Among 12 crystals that contain phosphorus, we want the one whose mean nearest-neighbour distance lies within 0.02 Å of 2.60 Å. We calculate the mean nearest-neighbour distance for one candidate at a time with GFN1-xTB, using tblite 0.8.0. Each candidate's mean atomic mass is known beforehand and appears in the table below.

| candidate | mean atomic mass (u) |
|---|---|
| AlB4As2P3 (R3m) | 31 |
| Ga8SbAs6P (Pmm2) | 73 |
| Ga2InP3 (Cmc2_1) | 58 |
| Al5As4P (I-4m2) | 47 |
| Ga4SbAsP2 (R3m) | 67 |
| Al3GaP4 (Amm2) | 34 |
| Ga2In3As2P3 (Imm2) | 73 |
| In6SbAs2P3 (P-4m2) | 88 |
| Al3GaAs2P2 (R3m) | 45 |
| In5AsP4 (Imm2) | 77 |
| AlB7P8 (P-6m2) | 22 |
| Ga4As3P (P3m1) | 67 |

Among crystals that contain phosphorus, a higher mean atomic mass has mostly gone with a larger mean nearest-neighbour distance in earlier results, and this guides which candidate to try next. Starting with Ga4SbAsP2, we obtain 2.47 Å. That is below the target, so the next candidate should have a higher mean atomic mass: Ga8SbAs6P, whose mean atomic mass is 73 u. It gives 2.49 Å. Too low. We move to a crystal with a higher mean atomic mass, namely In6SbAs2P3 (88 u), which gives 2.61 Å. This crystal falls within the tolerance of the target, so the search ends with it.